Among 11 films that contain sulfur, a crystal with an ionisation energy of 4.174 eV (tolerance 0.070 eV) was sought. Each candidate was calculated in turn with vdW-DF-cx in SIESTA. Before these calculations, all structures were relaxed with PBEsol.

The table below records the band gap of each candidate, as obtained in earlier calculations.

| candidate | crystal structure | film | band gap (eV) |
|---|---|---|---|
| CdPbSeS(11-20) | R3m | 4.1 Å | 1.895 |
| ZrS2(010) | P2_1/c | 6.3 Å | 0.851 |
| Y2SO2(11-20) | P-3m1 | 3.8 Å | 2.747 |
| Cs2RbKS6(010) | Cm | 11.4 Å | 1.520 |
| GaInS3(10-10) | R32 | 5.5 Å | 1.971 |
| SnPbSeS(11-20) | R3m | 8.4 Å | 0.918 |
| Zn3Hg2SeS4(010) | Imm2 | 7.9 Å | 1.218 |
| LiAlS2(11-20) | R3m | 5.6 Å | 1.949 |
| Sc2S3(010) | C2/m | 21.9 Å | 0.991 |
| MgZn2CdS4(11-20) | R3m | 9.8 Å | 2.529 |
| MgS2(11-20) | R-3m | 3.9 Å | 1.789 |

Among films that contain sulfur, earlier data showed band gap and ionisation energy mostly rising together: a larger band gap usually meant a higher ionisation energy. Candidates were picked accordingly.

The search started with Y2SO2(11-20), which gave 4.773 eV. Too high. The next candidate, LiAlS2(11-20), had a smaller band gap (1.949 eV) and gave 6.072 eV. For LiAlS2(11-20), the value went the wrong way despite the band gap. Other factors evidently played a part, and the search went on. Since the value exceeded the target, ZrS2(010) was chosen for its smaller band gap of 0.851 eV. The result was 4.202 eV. This crystal fulfilled the target, 4.174 eV, and the search ended after three runs.